The task was to find a crystal with a band gap of 1.083 eV, within 0.070 eV, among 10 films that contain mercury. Calculations used PBEsol in the unnamed plane-wave code, one crystal after another.

Earlier work had computed the mean nearest-neighbour distance for all candidates. The values follow.

```
candidate,crystal structure,film,mean nearest-neighbour distance (Å)
Zn3Hg2TeS4(11-20),–,"8 Å, Te at the surface",2.37
Ag2HgSiTe4(100),I-42m,12.6 Å,2.59
Zn3Hg2SeS4(11-20),R3m,5.9 Å,2.34
ZnHgSe2(100),–,"11 Å, Se at the surface",2.45
Y4InAgHg2(11-20),R-3m,12.9 Å,3.08
Hg3SeS2(010),Cm,6.3 Å,2.51
ZnHgSeS(11-20),P3m1,10.1 Å,2.40
Ag2HgGeSe4(100),I-42m,8.8 Å,2.44
Cd4HgTe4Se(100),Imm2,4.5 Å,2.68
Tl2HgSiTe4(001),I-42m,10.5 Å,2.79
```

Earlier results for films that contain mercury showed a pattern. Those with a larger mean nearest-neighbour distance mostly had a smaller band gap. This guided the choice.

We started with Hg3SeS2(010). It gave 0.815 eV. Too low. The next candidate needed a smaller mean nearest-neighbour distance. ZnHgSeS(11-20) had 2.40 Å and gave 1.048 eV. With 1.048 eV, ZnHgSeS(11-20) was close enough to 1.083 eV. The search used two runs.